## Which strain along [1-100] under uniaxial stress gives Ga2SeS (P-6m2) the wanted uniaxial stress

The question here is which strain along [1-100] under uniaxial stress brings the uniaxial stress of Ga2SeS (P-6m2) to 0.780 GPa, within 0.200 GPa. I ran PBE+D3(BJ) in GPAW to find it. The available runs cover -2, -1, +1 and +2 % and nothing in between.

The run at +2 % comes out at 1.786 GPa. At this point the value was too high, and it is known that more stretching needs more tensile stress. Following that, I tried -1 %, which gave -0.932 GPa. A straight line through the last two runs reaches the target at about +0.9 %. The nearest setting available is +1 %, which gives 0.908 GPa. This result meets the target within the tolerance, and three runs were enough.